The task is to find the biaxial strain in its plane that brings the minimum direct gap of SnPbI6 (single layer) to 1.95 eV within 0.01 eV. To this end, calculations were performed with HSE06+D3(BJ) in VASP. All calculations start from structures that had previously been relaxed with PBEsol. The runs are restricted to 0, +1.2, +2.4 and +4.8 %, and no other settings are available.

The initial run was made at 0 % and produced 1.74 eV. The starting setting was the most extreme one available. Its value fell short of the target. Settings on the far side do not exist, so the search moved the other way. With +2.4 %, the value is 1.86 eV. A linear estimate from the last two results places the target at about +4.2 %. The run was made at +4.8 %, the closest setting available, and yielded 1.95 eV. The result is within the tolerance, so no further runs are required.